The target was a minimum direct gap of 1.022 eV, within 0.090 eV, among 11 crystals that contain oxygen. Calculations used PBE in VASP, one candidate at a time.

The table below records the formation energy of each candidate, taken from earlier calculations.

```
candidate  structure  formation energy (eV/atom)
MgTiO3           R3c                      -2.963
Lu2HfSiO7         Cm                      -3.329
HfCd2GeO6         R3                      -1.951
Ba2NbInO6     P4/mmm                      -2.549
GaBiO3        I4/mcm                      -1.407
Hf2Sn3O10       R-3m                      -2.226
ZrHf3O8       P4/mmm                      -3.456
Mg3CdO4           Cm                      -2.220
NaLaHf2O6      Fm-3m                      -3.193
Na7AgO4         R-3m                      -0.923
Zr2HfSnO8       Pmm2                      -2.960
```

For crystals that contain oxygen, earlier results indicated that the minimum direct gap was mostly smaller when the formation energy was higher. Candidates were picked on that basis. Candidate 1, NaLaHf2O6, gave a minimum direct gap of 2.698 eV. The result lay above the target. The next candidate, Mg3CdO4, had a higher formation energy (-2.220 eV/atom) and gave 1.818 eV. A straight line through the last two results put the target at a formation energy of about -1.340 eV/atom. Of the remaining candidates, GaBiO3 came nearest (-1.407 eV/atom) and gave 1.524 eV. Too high. A higher formation energy was sought, and Na7AgO4, at -0.923 eV/atom, gave 1.013 eV. Target met by Na7AgO4: 1.013 eV, after four runs.